**Which of the crystals that contain antimony has the wanted density**

Among 9 crystals that contain antimony, we look for one with a density of 5.3 g/cm³ ± 0.1 g/cm³. Candidates are calculated one by one with PBE in CP2K 2026.2.

The table lists the known mean atomic mass of each candidate.

```
candidate             mean atomic mass (u)
Al2B3Sb5 (C2)                         69.5
GeSb2Te4 (I-4m2)                     118.1
AuSbO2 (R-3m)                         87.7
GaSb2AsP2 (P3m1)                      75.0
SnSb (NiAs type)                     120.2
In4Sb3As (Cmmm)                      112.4
Na2Sr6BiSbO12 (R-3)                   49.7
In5Sb4P (R3m)                        109.2
Ir2Sb (antifluorite)                 168.7
```

In earlier results for crystals that contain antimony, mean atomic masses and densities mostly rise together. A higher mean atomic mass thus suggests a higher density.

The search starts with GeSb2Te4, which gives 5.9 g/cm³. To lower the result, the next crystal has a lower mean atomic mass: In4Sb3As, 112.4 u, giving 6.9 g/cm³. In4Sb3As does not follow the guide, as its result moved away from the target. So more than mean atomic mass matters, and the search continues. Since the value is too high, the next candidate has a lower mean atomic mass: In5Sb4P, with 109.2 u. Result: 5.2 g/cm³. This matches the target of 5.3 g/cm³, so this crystal is the one sought. The search ends after three runs.